# Choosing the strain along [100] under uniaxial stress for a set transverse strain in Sr2TiTaO6 (P4/mmm)

At which strain along [100] under uniaxial stress does the transverse strain of Sr2TiTaO6 (P4/mmm) reach 0.68 %, within 0.06 %? Calculations with PBE in GPAW answer this. The available settings are limited to -3, -1.5, +1.5 and +3 %.

A first calculation at +1.5 % yields -0.31 %. So far the value is too low. It is known that a crystal that is stretched in one direction usually shrinks across it. This points to -1.5 % as the next setting. The result is 0.32 %.

Joined by a straight line, the last two runs reach the target at about -3.2 %. So the next run is at -3 %, the nearest setting available. It gives 0.66 %. This is within the tolerance. The search ends.